This search determined the biaxial strain in the (0001) plane at which the volume per atom of Ga4Tl4Se5S3 (P3m1) equalled 27.0 Å³ within 0.1 Å³, using PBE+D3(BJ) in GPAW. At no setting other than -2, -1, 0, +1 and +2 % was a run possible.

The first run, at -2 %, gave 25.6 Å³. It was known that stretching a crystal usually gives it more volume. As the value was too low, -1 % was chosen next, and it gave 25.9 Å³. The straight line through the two most recent results crossed the target near +2.7 %. At +2 %, the nearest available setting, the result was 26.9 Å³. This met the tolerance, and the search stopped after three runs.

Each of the runs described above appears in the table below, in the order in which it was made.

| strain (%) | volume per atom (Å³) |
|---|---|
| -2 | 25.6 |
| -1 | 25.9 |
| 2 | 26.9 |